There are 8 crystals of space group Amm2 to choose from, and the aim is a Young's modulus of 289.4 GPa, within 10.0 GPa. Each candidate's Young's modulus is computed separately at the MACE-MPA-0 level in MACE. Earlier calculations give the volume per atom of each candidate, as listed in the table below.

```
candidate    volume per atom (Å³)
La2TiFeO6                    20.8
Co3Pd2MoSi3                  12.4
TaCr2CN2                      9.2
ScNbPt2                      17.6
PdPt3Si4                     14.4
SrHf2PbS6                    23.8
Hf2Ta3N5                     11.2
YbZrSi2                      19.6
```

The choice is guided by earlier results for crystals of space group Amm2, in which the Young's modulus is mostly lower where the volume per atom is larger.

First in line is YbZrSi2, with a calculated Young's modulus of 148.1 GPa. Being too low, the result points towards a smaller volume per atom. The choice falls on PdPt3Si4 (14.4 Å³), which gives 185.4 GPa. The next candidate, Hf2Ta3N5, has a smaller volume per atom, namely 11.2 Å³, since the last result was too low. Its value is 389.4 GPa. Of the candidates not yet calculated, Co3Pd2MoSi3, with a volume per atom of 12.4 Å³, lies nearest to the linear estimate of 12.8 Å³. It gives 212.6 GPa. The results so far, read alongside the rule that has steered the search, suggest that the desired crystal should have a volume per atom between 11.2 Å³ and 12.4 Å³. No untried candidate lies in this interval, so the search ends here after four runs, the closest result having been 212.6 GPa, for Co3Pd2MoSi3.